Task: find the biaxial strain in the (001) plane that gives Cu4Au3 (Imm2) an in-plane stress of 2.6 GPa, within 0.3 GPa. The answer comes from PBEsol calculations done in VASP. The available settings are -2, -1, +1 and +2 %, and no others can be run.

The search starts at -1 %. The result is -1.5 GPa.

The current result is too low, and more stretching needs more tensile stress. The search therefore continues with +2 %, which gives 2.6 GPa. This is within the tolerance, and the search ends after two runs.